At which pressure does the lattice parameter a of MgSiO3 (Cmcm) reach 2.6905 Å within 0.0008 Å? Determined by calculations with PBEsol in GPAW. Only the settings 0, 1.5, 3 and 4.5 GPa are available for runs.

First run at 0 GPa gives 2.7009 Å. It is known that pressure usually shortens the lattice parameters. With the value too high, this favours 3 GPa, which gives 2.6901 Å.

The search is complete after two runs, as this result lies within tolerance. Interpolating between runs gives about 2.89 GPa for exactly 2.6905 Å.